The question addressed here was at which biaxial strain in the (0001) plane the density of Li3Al2 (R-3m) would equal 1.488 g/cm³ to within 0.004 g/cm³. It was answered with PET-MAD-S 1.6 calculations in UPET 0.3.1. The grid of settings comprised 0, +1, +2 and +3 % only.

The initial setting was 0 %, giving 1.519 g/cm³.
The result was too high. It is known that stretching a crystal usually lowers its density. The search therefore moved to +2 %, and this run gave 1.460 g/cm³.
According to a linear estimate based on the last two runs, the target lay at about +1.1 %. The next run was therefore made at +1 %, giving 1.489 g/cm³.
This lay close enough to the target of 1.488 g/cm³, and the search stopped after three runs.